# Finding the pressure that gives HfC (rock salt) its wanted density

For HfC (rock salt), we search for the pressure that brings the density to 14.26 g/cm³, within 0.07 g/cm³. Each run uses PBEsol in the unnamed code. The available runs use -1, 0, 0.9, 2.1, 4.5, 9, 15, 22.5 and 30 GPa, and nothing lies in between.

We start at 15 GPa and obtain 13.66 g/cm³.

So far the value is too low. We know that pressure raises the density. This points to 30 GPa as the next setting, and it yields 14.29 g/cm³.

The search ends here, since the result matches 14.26 g/cm³ within the tolerance.